Question: which of 12 crystals of three elements reaches an elastic constant C44 of 26.92 GPa, within 4.00 GPa? I answer it one calculation at a time, with PET-OMat-S in UPET 0.3.1. Each candidate's volume per atom, taken from earlier calculations, is shown below.

| candidate | volume per atom (Å³) |
|---|---|
| CuPbP2 (I-42d) | 22.841 |
| NiSnTe2 (R-3m) | 24.319 |
| Ta2CoMo (Heusler) | 15.676 |
| YAuS2 (P3m1) | 24.662 |
| Co5Ag6Au (P3m1) | 15.099 |
| MnFe2Co3 (P4/mmm) | 10.975 |
| NiAgIr2 (P3m1) | 14.463 |
| Ta2Nb2C3 (I4/mmm) | 12.674 |
| Si4GeC5 (I-4) | 10.798 |
| Zn3HgSe4 (P-4m2) | 25.280 |
| MgSiO3 (R-3) | 9.071 |
| Fe2Ni5Pt (P4/mmm) | 11.716 |

Previous results for crystals of three elements link volume per atom and elastic constant C44. Those with a larger volume per atom mostly have a lower elastic constant C44, and I choose on that basis. MgSiO3 comes first. It gives 93.45 GPa. The result is above the target, so the next pick has a larger volume per atom. That is Ta2CoMo, with 15.676 Å³, and it gives 84.59 GPa. Too high. Moving to a larger volume per atom, the next choice is CuPbP2 (22.841 Å³), which yields 27.77 GPa. So this is the one, and I stop here.